# A crystal with a target effective hole mass among crystals that contain boron

The aim is to find which of 12 crystals that contain boron has an effective hole mass of 0.140 mₑ, within 0.030 mₑ. The effective hole mass is calculated for one candidate at a time, with LDA in CP2K 2026.2. The band gap of each candidate is known from earlier calculations. The following table lists these values.

```
candidate  structure  band gap (eV)
AlGa2BAs4         Cm            0.5
B4AsP3          Amm2            1.1
GaB3As4        P-43m            0.5
Al3BN4            Cm            4.2
InBN2          P-4m2            0.9
Al3In2BN6         Cm            1.8
InB5P3N3        Amm2            0.3
AlInB2N4          Cm            1.0
In2BN3          P3m1            0.5
BPS2O2            C2            2.3
Sc2BN3          P3m1            2.0
B6P             R-3m            2.5
```

Earlier results for crystals that contain boron show that those with a larger band gap mostly have a larger effective hole mass. This guides the choice of candidates. Beginning with InB5P3N3, the calculated effective hole mass is 0.102 mₑ. Being below the target, this calls for a candidate with a larger band gap. AlGa2BAs4, at 0.5 eV, gives 0.149 mₑ. The target was 0.140 mₑ, and this result lies within the tolerance. This crystal is therefore the one that was sought.